### Using pressure to adjust the mean nearest-neighbour distance of Ba3Ti2SnO9 (P4/mmm)

The goal is a mean nearest-neighbour distance of 2.1375 Å for Ba3Ti2SnO9 (P4/mmm), with a tolerance of 0.0050 Å. We vary the pressure and calculate each case with PET-OMat-S in UPET 0.3.1. Not every setting can be computed. The runs are limited to 0, 4, 8 and 16 GPa.

The first run, at 16 GPa, gives 2.1272 Å.

Here the result is too low. Since pressure usually brings the atoms closer together, we can tell where to look rather than guess. The next run uses 8 GPa, and it yields 2.1541 Å. No available setting meets the target. Between the neighbours 8 GPa and 16 GPa the result crosses 2.1375 Å, but both miss it by more than the tolerance. The nearer one is 16 GPa, which gives 2.1272 Å. Drawing a straight line between them, we would expect the target at about 12.9 GPa.